A crystal with the wanted Young's modulus among crystals of space group P4mm that contain iridium

The aim is to find, among 8 crystals of space group P4mm that contain iridium, one with a Young's modulus of 166 GPa, within 3 GPa. We calculate the Young's modulus for one candidate at a time with SevenNet-0 in SevenNet. The volume per atom of every candidate is already known from earlier calculations:

```
candidate,volume per atom (Å³)
TaAlCoIr,13.7
Al5Ni3CuIr,12.8
NiAgIr2,14.3
TiAlCoIr,13.4
Al4NiRhIr2,13.2
Ti2Al3IrRu4,14.1
NbAlCoIr,13.9
ZrHfIr6B,15.0
```

Among crystals of space group P4mm that contain iridium, a larger volume per atom has mostly gone with a higher Young's modulus in earlier results, and the search uses that as a guide. A first calculation for ZrHfIr6B gives a Young's modulus of 179 GPa. The result is above the target, so the next candidate should have a smaller volume per atom. NiAgIr2, with 14.3 Å³, comes out at 165 GPa. NiAgIr2 comes out at 165 GPa, close enough to 166 GPa. In all, the search needed two runs.